Using PBEsol in VASP, we vary the shear strain between [110] and [001] for SiC (zinc blende) until its minimum direct gap comes to 4.28 eV, within 0.01 eV. Only the settings 0, +0.75, +1.5 and +2.25 % are available for runs.

At 0 %, the first result is 4.44 eV. Starting from an extreme setting gave a value that is too high. That leaves settings on one side only, and the next run, with +1.5 %, gives 4.34 eV. A linear estimate from the last two runs puts the target near +2.40 %. We run at +2.25 %, the closest setting available, and get 4.28 eV. The result lies within the tolerance, and the search is done after three runs.